Which of 9 crystals of space group P-42_1m has a minimum direct gap of 1.577 eV, within 0.200 eV? The minimum direct gap is calculated one candidate at a time with GLLB-SC in GPAW 26.7.0. All structures had first been relaxed using PBEsol. Known values of the mean atomic mass for all candidates:

```
candidate	mean atomic mass (u)
AlSbO4	35
BaSe3	94
TaAlO4	45
NbAlO4	31
AlPO4	20
YAgTe2	113
SnSiO4	35
GeSnO4	43
WO3	58
```

Among crystals of space group P-42_1m, earlier results link a higher mean atomic mass to a smaller minimum direct gap in most cases. We use this to choose.

TaAlO4 is calculated first. The minimum direct gap is 6.169 eV.

To bring the value down, a crystal with a higher mean atomic mass is chosen. This is BaSe3 (94 u), which gives 2.042 eV.

The value is above the target, so we pick a higher mean atomic mass. YAgTe2 has 113 u and gives 1.656 eV.

This crystal is the one that was looked for.